Finding the thickness of a film with (111) faces that gives Cu2O (Pn-3m) a chosen minimum direct gap

This example asks at which thickness of a film with (111) faces the minimum direct gap of Cu2O (Pn-3m) equals 0.761 eV, to within 0.020 eV. We answer it by calculations in CP2K 2026.2 with PBE. Calculations are available only at the following settings: 5, 7.5, 10 and 12.5 Å.

A first run at 7.5 Å yields 0.524 eV.
Too low, then. One result alone does not show the direction, so the next run is at 10 Å. The result is 0.461 eV.
The last step went the wrong way, so the next run is at 5 Å, on the other side. It gives 0.767 eV.
This is within the tolerance of the target, so the search ends here.